Finding the biaxial strain in the (010) plane at which SrTaNb2C6 (Cm) reaches a target density

Question: at which biaxial strain in the (010) plane does the density of SrTaNb2C6 (Cm) reach 7.147 g/cm³, within 0.010 g/cm³? Calculations with PET-MAD-S 1.6 in UPET answer it. Runs are possible only at -3.6, -2.4, -1.2 and 0 %.

The first try uses 0 % and yields 6.968 g/cm³. With the value too low, the search turns to −1.2 %, because stretching a crystal usually lowers its density. The run gives 7.053 g/cm³. A straight line through the last two runs reaches the target near −2.5 %. The nearest available setting is −2.4 %, which gives 7.148 g/cm³. The result is close enough to the target of 7.147 g/cm³. The search stops here.